Calculations with VASP 6.6.1 at the PBEsol level were carried out candidate by candidate to find which of 11 silver-doped crystals has a change in volume per atom of 3.35 % within 0.20 %.

The distance to the site's neighbours of each candidate is known from earlier calculations and is listed in the following table.

| candidate | crystal structure | defect | mean distance to neighbours (Å) |
|---|---|---|---|
| MgF2 | P4_2/mnm | Ag-doped, −2.4% biaxial strain in the (001) plane, cell of 24 atoms | 2.166 |
| Al4CuPt | I422 | Ag-doped, cell of 24 atoms | 2.631 |
| PtIrSi2 | P2_1/m | Ag-doped, cell of 32 atoms | 2.668 |
| Mg2Si | antifluorite | Ag-doped, cell of 48 atoms | 2.747 |
| MgZn2Te3 | P3m1 | Ag-doped, cell of 24 atoms | 2.717 |
| CoNi3Si8 | Pm-3m | Ag-doped, cell of 24 atoms | 2.485 |
| SiGeO4 | Cmmm | Ag-doped, −2.25% biaxial strain in the (001) plane, cell of 24 atoms | 1.979 |
| Ca2ZnP2 | I4/mmm | Ag-doped, cell of 25 atoms | 2.738 |
| Mg5Au | R32 | Ag-doped, cell of 24 atoms | 3.053 |
| FePdSi4 | R-3m | Ag-doped, cell of 24 atoms | 2.578 |
| ZrTi2PtSi4 | Pm | Ag-doped, cell of 32 atoms | 2.690 |

In earlier results for silver-doped crystals, crystals with a larger distance to the site's neighbours mostly had a smaller change in volume per atom, which guides the selection here.

The first candidate is Ag-doped FePdSi4, with a calculated change in volume per atom of 1.23 %. Since the result falls short of the target, we moved to a smaller distance to the site's neighbours and calculated Ag-doped MgF2 (2.166 Å), obtaining 3.37 %. Since this lies within the tolerance, this crystal is the one that was looked for, and two runs were needed in all.